## A search of crystals of space group I-4m2 for a specified basal-plane lattice thermal conductivity at 300 K

The task was to identify which of 13 crystals of space group I-4m2 has a basal-plane lattice thermal conductivity at 300 K of 31.7 W/(m K) within 1.0 W/(m K). The basal-plane lattice thermal conductivity at 300 K was computed successively for individual candidates with PBEsol in VASP 6.6.1. The Debye temperature of each candidate, known from earlier calculations, is listed in the following table.

| candidate | elastic Debye temperature (K) |
|---|---|
| AlIn2AsP2 | 313.67 |
| MgZn2Se3 | 258.21 |
| In3P2N | 302.08 |
| NbAlO4 | 576.04 |
| Si2Sn | 375.94 |
| Hg3TeS2 | 144.67 |
| Al2GaSb2As | 295.31 |
| MgZn2Te3 | 206.42 |
| Mg2CdS3 | 283.22 |
| Ga2InSb2As | 239.84 |
| Al2InSbAs2 | 289.54 |
| B3PN2 | 1450.59 |
| AlGa2AsP2 | 412.09 |

Among crystals of space group I-4m2, a higher Debye temperature has mostly been found together with a higher basal-plane lattice thermal conductivity at 300 K in earlier results, and the selection of candidates was guided accordingly.

We began with MgZn2Te3, for which the basal-plane lattice thermal conductivity at 300 K is 12.5 W/(m K). Since the result is too low, AlIn2AsP2, whose Debye temperature is higher at 313.67 K, was calculated next, giving 21.5 W/(m K). A straight line through the two most recent results meets the target at a Debye temperature near 435.22 K. The nearest remaining candidate, AlGa2AsP2 with 412.09 K, gives 31.0 W/(m K). The result lies within the tolerance, and this crystal is therefore the one sought.